The elastic constant C12 across crystals that contain nickel: a search for one value

Among 13 crystals that contain nickel, we look for one with an elastic constant C12 of 117 GPa, within 2 GPa. We calculate candidates one by one with rigid-ion Morse in LAMMPS.

The next table collects the mean nearest-neighbour distance for each candidate, as found in earlier calculations.

| candidate | structure | mean nearest-neighbour distance (Å) |
|---|---|---|
| Al2NiO4 | spinel | 1.9159 |
| TiNi4SiO8 | F-43m | 1.8105 |
| Mn2NiO3 | P-3m1 | 2.1659 |
| Zr2CoNiO6 | R3 | 2.0717 |
| NiO | rock salt | 2.0948 |
| TiNi2SnO6 | R3 | 1.9710 |
| Co2Ni3O5 | R-3m | 2.1037 |
| ZrTiNi2O6 | R3 | 1.9843 |
| Ti2CoNiO6 | R3 | 1.9268 |
| ZrTiCoNiO6 | R3 | 1.9863 |
| MgNi2O3 | P-3m1 | 2.1006 |
| Zn2Ni3O5 | R-3m | 2.0899 |
| MgCr4NiO8 | F-43m | 1.9833 |

The choice follows a trend seen in earlier results for crystals that contain nickel. Those with a larger mean nearest-neighbour distance mostly have a lower elastic constant C12.

For TiNi2SnO6, our first candidate, the elastic constant C12 is 128 GPa. Too high. A larger mean nearest-neighbour distance should help, so we try ZrTiCoNiO6 (1.9863 Å) and get 126 GPa. We need a lower value, so we choose Zr2CoNiO6, with a larger mean nearest-neighbour distance of 2.0717 Å. Its result is 122 GPa. Since the value lies above the target, we move to a larger mean nearest-neighbour distance and take Zn2Ni3O5, at 2.0899 Å. It yields 116 GPa. That value matches the target, 117 GPa, and the search ends after four runs.